# CdO (CsCl type): lattice parameter a against pressure

Task: find the pressure at which CdO (CsCl type) has a lattice parameter a of 2.891 Å, within 0.003 Å. The runs use M06-SX in VASP 6.6.1. We can run the calculation at 0, 3, 6 and 12 GPa only.

At 3 GPa, the first run gives 2.876 Å. The current value is too low. Physics tells us that pressure usually shortens the lattice parameters. This points to 0 GPa, which gives 2.893 Å. The result is close enough to 2.891 Å. The search ends after two runs. To hit 2.891 Å exactly, interpolation suggests a setting of about 0.35 GPa.